## Mean nearest-neighbour distance of KHf2BiO6 (Pmm2) as a function of pressure

At which pressure does the mean nearest-neighbour distance of KHf2BiO6 (Pmm2) come to 2.108 Å, within 0.002 Å? I used PET-OMAD-S+D3(BJ) calculations in UPET 0.3.1 to find out. Only the settings 0, 2.5, 5, 7.5 and 10 GPa are open to calculation here.

At 2.5 GPa, the first run gives 2.115 Å.

The current value is too high. From physics, pressure usually brings the atoms closer together. The next setting is therefore 7.5 GPa, and there the value is 2.100 Å.

Taking the last two runs and joining them by a straight line gives about 4.8 GPa for the target. Running 5 GPa, the closest available, gives 2.107 Å.

With this result the search is finished, after three runs in total.

The table below records every run, in the order in which I performed them.

```
pressure (GPa),mean nearest-neighbour distance (Å)
2.5,2.115
7.5,2.100
5,2.107
```